The strain along [010] under uniaxial stress at which Ba4Ti3O10 (Cmce) attains a prescribed volume per atom

For Ba4Ti3O10 (Cmce), the strain along [010] under uniaxial stress is sought at which the volume per atom equals 13.499 Å³ within a tolerance of 0.009 Å³. The calculations use PBEsol in Quantum ESPRESSO 7.5. At settings other than -2.25, -1.5, -0.75 and 0 %, no runs could be done.

A first run is made at 0 %. It gives 13.675 Å³. The current result is too high, and stretching a crystal usually gives it more volume. This fixes the side on which the next setting is chosen. At -0.75 % the calculation gives 13.611 Å³. A straight line fitted through the two latest points meets the target near -2.06 %. The closest setting available, -2.25 %, yields 13.494 Å³. With this value the tolerance is met, and the search is complete.